You vary the biaxial strain in the (0001) plane for TaNbC2 (P-6m2) until its Fermi velocity comes to 3.404 ×10⁵ m/s within 0.010 ×10⁵ m/s. The calculations run in the unnamed plane-wave code with r2SCAN+SOC. For this task, you pick your runs from -2.4, -1.6, -0.8 and 0 % and from nothing else.

The first run, at -2.4 %, gives 3.639 ×10⁵ m/s. The first value is too high, and the setting behind it already lies at the edge of the range. The remaining candidates all lie on one side, and -0.8 % comes next. It yields 3.468 ×10⁵ m/s. Drawing a straight line through the last two results puts the target near -0.20 %. The run at 0 %, the nearest setting, gives 3.400 ×10⁵ m/s. This lies within the tolerance, so the search stops.

For reference, the table below repeats each run from this section in the order in which it was performed.

```
strain (%)  mean Fermi velocity (×10⁵ m/s)
-2.4                                 3.639
-0.8                                 3.468
0                                    3.400
```